**Finding the pressure at which Li2TaNbO6 (P4/m) reaches a target lattice parameter c**

For Li2TaNbO6 (P4/m), we look for the pressure that brings the lattice parameter c to 3.9066 Å, allowing a deviation of 0.0020 Å, and we do so by running PBE calculations in VASP 6.6.1. In answering this, we are restricted to the settings at which a run can be made, namely 0, 1.5, 3 and 6 GPa.

The first run, at 1.5 GPa, gives 3.9314 Å. So far the result is too high. Physics tells us that pressure usually shortens the lattice parameters, and following that hint we move to 6 GPa, where the value comes out at 3.9066 Å. Since this is within the tolerance of the target, the search ends at this point.